### Which pressure gives Ag2Se (Pn-3m) the wanted density

At what pressure does the density of Ag2Se (Pn-3m) reach 5.877 g/cm³, within 0.008 g/cm³? Calculations with LDA in VASP answer this. Only 0, 0.5, 1 and 1.5 GPa can be used as settings.

The first calculation is done at 0 GPa. It gives 5.822 g/cm³. A value that is too low calls for a change of setting. It is known that pressure raises the density. This points to 1 GPa. With 1 GPa, the value is 5.931 g/cm³. The last two points, joined by a straight line, meet the target at about 0.50 GPa. The closest setting on offer is 0.5 GPa. There the value is 5.877 g/cm³. This lies close enough to the target of 5.877 g/cm³. The search stops after three runs.